This entry searches 12 crystals of space group C2/m for a minimum direct gap of 3.200 eV within 0.090 eV, calculating one candidate at a time by WC in SIESTA 5.4.2. The formation energy of each candidate is known from earlier calculations and is listed below.

\begin{tabular}{lr}
\hline
candidate & formation energy (eV/atom) \\
\hline
Ba4HfSnO8 & -3.04 \\
Sr2MgB2O6 & -2.96 \\
La2ScAlO6 & -3.61 \\
La4Y2O9 & -3.61 \\
Ba4ZrSnO8 & -3.02 \\
TaAlO4 & -3.06 \\
LuInO3 & -2.56 \\
LuAlO3 & -3.24 \\
Ba2LaTaO6 & -3.28 \\
Cs4NiPdAs4 & -0.56 \\
LuGaO3 & -2.69 \\
Ba2TaBiO6 & -2.71 \\
\hline
\end{tabular}

Earlier results for crystals of space group C2/m show that those with a higher formation energy mostly have a smaller minimum direct gap, and I use this to guide the choice.

1. A first calculation, for LuInO3, gives a minimum direct gap of 2.271 eV.
2. Too low. I therefore pick Ba2LaTaO6, whose formation energy is lower at -3.28 eV/atom, and obtain 3.661 eV.
3. A linear estimate from the last two results places the target near a formation energy of -3.04 eV/atom. The closest remaining candidate is Ba4HfSnO8 (-3.04 eV/atom). It gives 3.232 eV.

With this result the crystal matches the target, and I stop.